**Finding the pressure that gives CaSiO3 (cubic perovskite) a desired minimum direct gap**

The question here is at which pressure the minimum direct gap of CaSiO3 (cubic perovskite) reaches 8.2 eV, within 0.1 eV. Calculations with GLLB-SC in GPAW are used to answer it. These calculations start from structures previously relaxed with HSE06. Calculations are available only at the following settings: 0, 3, 6 and 9 GPa.

Starting at 3 GPa, the result is 8.4 eV.

Being above the target, this result calls for a second run to find the trend. At 0 GPa we obtain 8.2 eV.

This is close enough to 8.2 eV to end the search, which took two runs in total.